So here's the problem: for BaSrTi2O6 (Pmm2), what strain along [100] under uniaxial stress gives a volume per atom of 12.304 Å³, to within 0.005 Å³? We'll work it out with PBEsol calculations in VASP. The set of possible runs is limited to 0, +0.75, +1.5 and +2.25 %.

Our first setting is +2.25 %, and it gives 12.414 Å³. The value so far is too high. We know that stretching a crystal usually gives it more volume, so the next setting should lie on the side that corrects this. That points to +1.5 %, which gives 12.374 Å³. A linear estimate from the last two points puts the target near +0.19 %. So we go to 0 %, the closest available setting, and get 12.305 Å³. So the result falls within the tolerance, and the search is finished after three runs.